How to find the strain along [110] under uniaxial stress that gives Sr2AlSbO6 (Fm-3m) a wanted minimum direct gap

Using LAK in VASP, we calculate the minimum direct gap of Sr2AlSbO6 (Fm-3m) at several settings of the strain along [110] under uniaxial stress, looking for the one that gives 3.125 eV within 0.010 eV. Runs are available at 0, +0.75, +1.5 and +2.25 % and at no other settings.

The first run, at +2.25 %, gives 3.064 eV.

The value from the first run, made at the end of the range, is too low. The remaining settings all lie on one side, so +1.5 % comes next. It yields 3.131 eV. That result is close enough to 3.125 eV, and we can stop.